**Searching crystals that contain phosphorus for a target volume per atom**

There are 9 crystals that contain phosphorus to choose from. We want one with a volume per atom of 15.563 Å³, give or take 0.400 Å³. We calculate one candidate at a time with PBEsol in GPAW 26.7.0. The mean atomic mass of each candidate is already known. It is listed below.

| candidate | structure | mean atomic mass (u) |
|---|---|---|
| In4Sb2AsP | P3m1 | 101.1 |
| InCdPS | R3m | 72.6 |
| CoP2 | Pa-3 | 40.3 |
| BaFe2P2Cl2 | C2/m | 54.6 |
| Mg2CdCu3P4 | P-42m | 47.6 |
| AlB2AsP2 | I-4m2 | 30.9 |
| MnCrP8 | C2 | 35.5 |
| Mg2PCl | P-6m2 | 28.8 |
| Al5Sb2As2P | Cm | 55.9 |

Among crystals that contain phosphorus, a higher mean atomic mass mostly goes with a larger volume per atom. This is known from earlier results. It guided my choice. First we calculate CoP2. It gives 12.960 Å³. The result is below the target. The next candidate should have a higher mean atomic mass. We choose BaFe2P2Cl2, at 54.6 u. It gives 19.974 Å³. The last two results give a linear estimate of about 45.6 u for the mean atomic mass. Among those left, Mg2CdCu3P4 is nearest, at 47.6 u. It gives 17.804 Å³. The closest result was Mg2CdCu3P4's, at 17.804 Å³. It is still outside the range where the wanted crystal should be. That range is 40.3 u to 47.6 u for the mean atomic mass, based on the results so far and the search rule. No untried candidate falls inside it, so the search ends here.